# A step-by-step screen of films with (010) faces that contain gold for a wanted density of states near the Fermi level

This search asks which of 14 films with (010) faces that contain gold reaches a density of states near the Fermi level of 1.032 states/eV per atom, with a tolerance of 0.030 states/eV per atom. The calculations use PBEsol in VASP 6.6.1 and treat the candidates one by one. The table below lists the mean nearest-neighbour distance of all candidates, taken from calculations done earlier.

| candidate | crystal structure | film | mean nearest-neighbour distance (Å) |
|---|---|---|---|
| In2AuSn2(010) | Fmm2 | 4.9 Å | 2.966 |
| In3AuSn(010) | Cm | 3.5 Å | 2.894 |
| AgAu2(010) | Immm | 4.1 Å | 2.815 |
| Mn3AuPd2(010) | Cmmm | 6.0 Å | 2.685 |
| CuAuSn2(010) | Imm2 | 5.2 Å | 2.640 |
| LaAu(010) | Cmcm | 11.4 Å | 3.086 |
| Ca3Au(010) | Pnma | 9.7 Å | 2.985 |
| CuAuTe(010) | Cmcm | 13.3 Å | 2.557 |
| In4AuPdSb4(010) | C222 | 17.7 Å | 2.792 |
| CuAuSn8(010) | C222 | 5.8 Å | 2.721 |
| AgAu(010) | Pmmn | 6.1 Å | 2.838 |
| AuPdSn8(010) | – | 12 Å, Sn at the surface | 2.770 |
| NiCu3Au2(010) | – | 11 Å, Au at the surface | 2.497 |
| AuSe(010) | C2/m | 3.8 Å | 2.420 |

We can let earlier results guide the search. Among films with (010) faces that contain gold, those with a larger mean nearest-neighbour distance have mostly also shown a higher density of states near the Fermi level.

1. For AuSe(010), the first candidate, the result is 0.216 states/eV per atom.
2. Since the result is too low, the next candidate should have a larger mean nearest-neighbour distance. LaAu(010), at 3.086 Å, gives 1.020 states/eV per atom.

So this is the crystal we were looking for, with a result close enough to 1.032 states/eV per atom. The search took two runs.